For Al2GaInO6 (Cm), the biaxial strain in the (010) plane giving a strain normal to the plane of -1.4 %, within 0.2 %, was sought. The runs used PET-OMat-S in UPET. Runs were available for -3, -1.5, +1.5 and +3 %, and only for these.

A first run was made at -1.5 %. It gave 0.9 %. The result up to this point was too high, and a crystal that is stretched in a plane usually gets thinner across it. The search accordingly moved to +1.5 %, where the value was -0.8 %. From the last two runs, a linear estimate placed the target near +2.6 %. Since +3 % was the closest available setting, it was used, giving -1.4 %. This lay close enough to -1.4 %, and the search was ended after three runs.